We want the pressure at which Nb (bcc) has a mean nearest-neighbour distance of 2.833 Å, give or take 0.003 Å. To find it we run r2SCAN calculations with VASP. Keep in mind, though, that runs are possible at 0, 5, 10 and 15 GPa and nowhere in between.

We start at 0 GPa, which gives 2.859 Å.
The value so far is too high, and since pressure usually brings the atoms closer together, the next setting to try is 10 GPa, which gives 2.811 Å.
From the last two runs, a straight line suggests about 5.4 GPa. So 5 GPa is next, being the nearest we have, and it comes out at 2.834 Å.
That result is within the tolerance, and the search ends.

The following table lists each of these runs, from the first one to the last.

```
pressure (GPa),mean nearest-neighbour distance (Å)
0,2.859
10,2.811
5,2.834
```